Target for this search: a transverse strain of 0.23 % for W2Mo3 (C2/m), within 0.04 %, set by choosing the strain along [100] under uniaxial stress. The runs are done with PBEsol in GPAW. Runs are possible only at the following settings: -1.5, -0.75, +0.75 and +1.5 %.

At +1.5 %, the first result is -0.40 %. At present the value is too low. Physics tells us that a crystal that is stretched in one direction usually shrinks across it, so +0.75 % comes next. Its result is -0.20 %.

Following a linear estimate from the last two results, the target lies near -0.86 %, so the next run is at -0.75 %. It gives 0.21 %. This lies within the tolerance, so the search ends here.